Which share of Zn replaced by Mg gives Zn4SeS3 (Amm2) the wanted band gap

The task is to find the share of Zn replaced by Mg that brings the band gap of Zn4SeS3 (Amm2) to 1.633 eV within 0.040 eV. I use PBE in VASP 6.6.1 for each run. The settings available to me are 0, 25, 50 and 75 %, and nothing in between.

I start at 50 %, which gives 2.097 eV. Since the result is too high and a single run shows no direction, I add a run at 25 %. It yields 1.814 eV.

I draw a straight line through the last two results. It meets the target near 9 %, so I run at 0 %, the closest setting, and get 1.608 eV. That is close enough to the target of 1.633 eV, and I stop.